Search over the biaxial strain in the (111) plane for a specified mean nearest-neighbour distance in CeO2 (fluorite)

At what biaxial strain in the (111) plane does the mean nearest-neighbour distance of CeO2 (fluorite) reach 2.337 Å, to within 0.002 Å? This is answered with a series of LAK calculations in VASP 6.6.1. Runs are possible at 0, +0.5, +1 and +1.5 % and at no other setting.

The first run, at 0 %, gives 2.379 Å.

The first run used a setting at the end of the available range, and its result was too high. Only settings on one side therefore remain, and the next to try is +0.5 %, which gives 2.365 Å.

Drawing a straight line through the two most recent points suggests about +1.50 %. The closest setting that can be used is +1.5 %, yielding 2.338 Å.

With this value inside the tolerance, the workflow finishes.